# Adjusting biaxial strain in the (0001) plane to reach a given volume per atom in TiFeO3 (R-3)

Goal: a volume per atom of 10.627 Å³ for TiFeO3 (R-3), within 0.020 Å³, set by biaxial strain in the (0001) plane. All runs are PBE calculations in VASP 6.6.1. The available settings are limited to 0, +1, +2 and +3 %. No other values can be run.

At 0 %, the result is 10.518 Å³. The value is too low. Since stretching a crystal usually gives it more volume, the next run uses +1 %, which gives 10.625 Å³. With this result inside the tolerance, the search ends. It took two runs.